A volume per atom of 10.420 Å³, within 0.020 Å³, was sought for Zn2GeSnO6 (R3) by varying the biaxial strain in the (0001) plane. All runs were performed with PET-OMAD-S in UPET. The settings available for the runs are limited to -2, -1, 0, +1 and +2 %.

At 0 %, the first calculation yielded 10.644 Å³. Because stretching a crystal usually gives it more volume, a value that is too high indicates on which side the next setting should lie. Accordingly, -1 % was tried, with a result of 10.524 Å³.

A straight line through the last two runs reaches the target at about -1.9 %. The nearest available setting, -2 %, gave 10.412 Å³. The target of 10.420 Å³ was thus met within the tolerance, and no further runs were made.